**The strain along [001] under uniaxial stress at which GeSiC2 (P-4m2) reaches a desired band gap**

This search asks which strain along [001] under uniaxial stress gives GeSiC2 (P-4m2) a band gap of 1.35 eV, to within 0.01 eV. Each step is a PBEsol calculation in Quantum ESPRESSO. Only the settings -1, -0.5, 0, +0.5 and +1 % are available for calculation.

The search opens at 0 % with a result of 1.38 eV. We are above the target but cannot yet tell which way to move, so the next run uses +1 % and returns 1.32 eV. A linear estimate from the last two results points to about +0.50 %. We run the closest setting, +0.5 %, and get 1.35 eV. That is within the tolerance, so the search stops here.